The aim here is to find the biaxial strain in the (0001) plane for which Al2O3 (R-3c) has a minimum direct gap of 9.90 eV, within 0.06 eV, using GLLB-SC calculations in GPAW. The crystal structures had been relaxed with PBEsol before these calculations. Runs are limited to -2, -1, 0, +1 and +2 %, and no intermediate settings are available.

The initial calculation at +1 % yields 9.24 eV. This is too low, and a single run does not show which way to go, so a second run is made at +2 %. It gives 8.88 eV. A straight line through the last two runs reaches the target at about -0.8 %. The nearest available setting is -1 %, which gives 9.90 eV. This agrees with the target of 9.90 eV within the tolerance, and the search ends after three runs.